Which of 12 crystals that contain indium reaches a band gap of 1.51 eV, within 0.10 eV? To answer this, I computed the band gap of one candidate at a time with r2SCAN in VASP 6.6.1. For the geometries, I used structures relaxed beforehand with a different method, PBEsol.

The table below gives the known mean atomic mass of every candidate.

```
candidate   structure  mean atomic mass (u)
InCuSO            R3m                 56.61
Sc5Al2InN8      I-4m2                 31.60
ScInCdO4          R3m                 48.03
Sc5In2N7       I4/mmm                 39.46
In5Sb4As          R3m                113.61
ScAlIn2N4        P3m1                 44.70
InAlN2         P4/mmm                 42.45
ScInSeO2         P2/m                 54.15
AlGaIn2Se6      P-6m2                 80.02
ScAl2InO6         R32                 30.97
AlGa2InPN3         Pm                 44.28
In8CdAu          C222                122.79
```

For crystals that contain indium, previous results indicate that the band gap is mostly smaller when the mean atomic mass is higher. This guided my selection.

I began with Sc5In2N7 and found a band gap of 0.58 eV. Since the result is below the target, the next candidate was ScAl2InO6, with a lower mean atomic mass of 30.97 u. This gave 4.18 eV. The value exceeds the target. I therefore chose a candidate with a higher mean atomic mass, namely Sc5Al2InN8 (31.60 u), and obtained 2.87 eV. After three runs, the search ends without a match. The results so far, together with the rule that guided the search, place the wanted crystal at a mean atomic mass between 31.60 u and 39.46 u, yet none of the untried candidates falls in that interval. The closest value I obtained was 0.58 eV, for Sc5In2N7.